### Protocol: setting the volume per atom of CaClF (P4/nmm) through the biaxial strain in the (001) plane

The question here is which biaxial strain in the (001) plane gives CaClF (P4/nmm) a volume per atom of 15.963 Å³, to within 0.020 Å³. Calculations with LDA, run in VASP 6.6.1, are used to answer it. Calculations are available only at the following settings: -1.5, -0.75, 0, +0.75 and +1.5 %.

Starting at 0 %, the result is 15.857 Å³. The present result is too low, and stretching a crystal usually gives it more volume. This points to +1.5 % as the next setting. There the value comes out at 16.051 Å³.

The last two runs, joined by a straight line, point to roughly +0.82 %. The closest setting that can be used is +0.75 %, and it yields 15.951 Å³. This value satisfies the tolerance, so the protocol stops at this point.

The following table gathers the runs described so far, listed in the sequence in which they were performed.

```
strain (%)  volume per atom (Å³)
0                         15.857
1.5                       16.051
0.75                      15.951
```